# Matching a band gap specification within crystals of space group R3

To find which of 8 crystals of space group R3 reaches a band gap of 2.80 eV (within 0.08 eV), candidates were run one by one with PW91 in Quantum ESPRESSO 7.5. Relaxation of the crystal structures had been carried out with PBEsol beforehand.

Listed below is the mean atomic mass of each candidate, known in advance.

```
candidate   mean atomic mass (u)
Li2TaNbO6                     38
LuGaO3                        59
GaInO3                        47
LiTaNbAgO6                    48
ScGaO3                        33
YSc3O6                        32
ScAlIn2O6                     40
TiZn2SnO6                     39
```

Within crystals of space group R3, the mean atomic mass and the band gap have tended to move in opposite directions: those with a higher mean atomic mass mostly have a smaller band gap. This informs the choice.

Starting with ScGaO3 gives a band gap of 4.06 eV. The value is above target. A higher mean atomic mass should help, so GaInO3 (mean atomic mass 47 u) was run next and gives 1.71 eV. The next choice follows a straight line through the last two results, which reaches the target at a mean atomic mass near 41 u. Nearest remaining is ScAlIn2O6 (40 u), with 2.65 eV. On a linear estimate, the target corresponds to a mean atomic mass of about 39 u. Running TiZn2SnO6, the closest remaining candidate at 39 u, gives 2.75 eV. The crystal meets the requirement, so no further candidates are checked. Total: four runs.